Search among crystals of space group Pm for a target density

Runs with LDA in SIESTA 5.4.2 are used to find a crystal with a density of 5.689 g/cm³, within 0.200 g/cm³. There are 13 crystals of space group Pm to choose from, and they are calculated one at a time.

For every candidate, the mean atomic mass is already known. It is given in the table below.

| candidate | mean atomic mass (u) |
|---|---|
| ZnCd2HgS4 | 77.38 |
| W3MoTe4S4 | 107.18 |
| AlGa2In5Te3Se5 | 94.89 |
| TaPtAs2Br2 | 114.28 |
| PtRu3SiGe3 | 93.03 |
| HfTa2WSi4 | 104.57 |
| AlGa6InAs8 | 72.47 |
| TaPtAs2I2 | 129.95 |
| Be3CdO4 | 25.43 |
| GeSnTeSe | 99.48 |
| TaPtAs2Cl2 | 99.46 |
| Sn2TeS | 99.27 |
| Li2H2SeO | 18.48 |

Among crystals of space group Pm, a higher mean atomic mass mostly goes with a higher density. The search uses this to pick candidates.

A first calculation for TaPtAs2Br2 yields a density of 8.819 g/cm³.

The result is too high. So the search turns to a lower mean atomic mass. The choice is AlGa6InAs8, at 72.47 u. Its result is 5.225 g/cm³.

By a straight line through the last two points, the target lies near a mean atomic mass of 77.87 u. Of the candidates left, ZnCd2HgS4 is closest, with 77.38 u. It yields 5.616 g/cm³.

This is within the tolerance. This crystal is the one sought.